## Target band gap of Zn3GaInO6 (R3m) and the corresponding pressure

A band gap of 1.28 eV, within 0.01 eV, was sought for Zn3GaInO6 (R3m) by varying the pressure. All runs were performed with WC in SIESTA. Calculations can be performed only at the following settings: 0, 3, 6 and 12 GPa.

A first run was made at 3 GPa and gave 1.14 eV.

As the value was too low and the direction of change was not yet known, a second run was made at 12 GPa. It gave 1.28 eV.

The target of 1.28 eV was thus met within the tolerance, and no further runs were made.